We seek, among 11 zirconium-doped crystals that contain oxygen, one whose change in volume per atom is 1.279 % within 0.200 %, calculating the change in volume per atom of one candidate at a time with PBE in Quantum ESPRESSO. Values of distance to the site's neighbours from earlier calculations are as follows.

\begin{tabular}{lrrr}
\hline
candidate & crystal structure & defect & mean distance to neighbours (Å) \\
\hline
TiO & P-62m & Zr-doped, cell of 36 atoms & 2.1779 \\
LaNbO4 & I4\_1/a & Zr-doped, cell of 24 atoms & 2.2716 \\
LaY2ScO6 & R3 & Zr-doped, cell of 30 atoms & 2.1781 \\
ScAl3O6 & R3 & Zr-doped, cell of 40 atoms & 2.1675 \\
YTaO4 & P2/c & Zr-doped, cell of 24 atoms & 2.2939 \\
LaYAl2O6 & R32 & Zr-doped, cell of 40 atoms & 2.1955 \\
ScAlGa2O6 & R3 & Zr-doped, cell of 40 atoms & 2.1264 \\
La5YO9 & P3m1 & Zr-doped, cell of 45 atoms & 2.0924 \\
NbBiO4 & P2/c & Zr-doped, cell of 24 atoms & 2.1227 \\
Ba2SrTi3O9 & P4mm & Zr-doped, cell of 30 atoms & 2.0916 \\
Al3InO6 & R3 & Zr-doped, cell of 40 atoms & 2.1123 \\
\hline
\end{tabular}

Among zirconium-doped crystals that contain oxygen, a larger distance to the site's neighbours has mostly gone with a smaller change in volume per atom in earlier results. The choice of candidate follows this trend.

Starting with Zr-doped YTaO4, the change in volume per atom comes out as -2.079 %.

Too low. Next candidate, smaller in distance to the site's neighbours: Zr-doped LaYAl2O6 (2.1955 Å), with -0.188 %.

The last two results, joined by a straight line, place the target near a distance to the site's neighbours of 2.1192 Å. Zr-doped NbBiO4, with 2.1227 Å, comes nearest and gives 2.426 %.

A straight line through the last two results puts the target at a distance to the site's neighbours of about 2.1546 Å. Nearest among those left: Zr-doped ScAl3O6 (2.1675 Å), which gives 0.959 %.

The result falls short of the target. Next: Zr-doped ScAlGa2O6, whose distance to the site's neighbours is smaller (2.1264 Å). Result: 2.008 %.

Result: no crystal found. From the results so far and the rule that guided the search, the wanted crystal should have a distance to the site's neighbours between 2.1264 Å and 2.1675 Å. No untried candidate lies in this interval. Closest result: Zr-doped ScAl3O6, with 0.959 %.